**Matching a required volume per atom within crystals of space group C2**

There are 15 crystals of space group C2 to choose from, and the goal is a volume per atom of 15.045 Å³ within 0.700 Å³. Candidates are calculated in turn with PBEsol in the unnamed plane-wave code. For each candidate the mean atomic mass is already available, as listed here.

\begin{tabular}{lr}
\hline
candidate & mean atomic mass (u) \\
\hline
Co6AsP & 57 \\
Mg2Cd2HgTe3Se2 & 101 \\
Si3Ge5Pb2 & 86 \\
TiNbSi2Ge2 & 57 \\
Cd6TeS5 & 80 \\
Cu4AuSn & 95 \\
Zr3Hf2VN6 & 64 \\
Li4GeCO6 & 17 \\
Mg2Si2AsP3 & 34 \\
AuPd5C2 & 94 \\
Si4GeSnO12 & 28 \\
Al3Ga2As5 & 60 \\
SiGe5Sn2Pb2 & 104 \\
HfNbCN & 74 \\
K2Ag2SiGeO6 & 41 \\
\hline
\end{tabular}

In earlier results for crystals of space group C2, the mean atomic mass and the volume per atom mostly rise together. A higher mean atomic mass therefore points to a larger volume per atom, and that guides the choice.

1. The first candidate is Mg2Cd2HgTe3Se2, with a volume per atom of 31.242 Å³.
2. The last result lies above the target. Going to a lower mean atomic mass, the choice is K2Ag2SiGeO6 with 41 u, giving 14.695 Å³.

That is within the tolerance, so this crystal is the one being looked for.